### Target volume per atom among crystals of space group Fdd2

Target: a volume per atom of 17.18 Å³ within 0.40 Å³, among 8 crystals of space group Fdd2. Each candidate is calculated in turn with PBE in VASP.

Each candidate's mean atomic mass is known beforehand and listed below.

| candidate | mean atomic mass (u) |
|---|---|
| CdS | 72.2 |
| AlN | 20.5 |
| NaF | 21.0 |
| Li3O | 9.2 |
| Li2H | 5.0 |
| LiP3 | 25.0 |
| C | 12.0 |
| Ti | 47.9 |

Earlier results for crystals of space group Fdd2 show that a higher mean atomic mass mostly goes with a larger volume per atom. This guides the choice among the candidates. For AlN, the first candidate, the volume per atom is 9.77 Å³. To bring the value up, Ti with a higher mean atomic mass (47.9 u) is calculated next: 17.16 Å³. With 17.16 Å³, Ti meets the target. The search took two runs.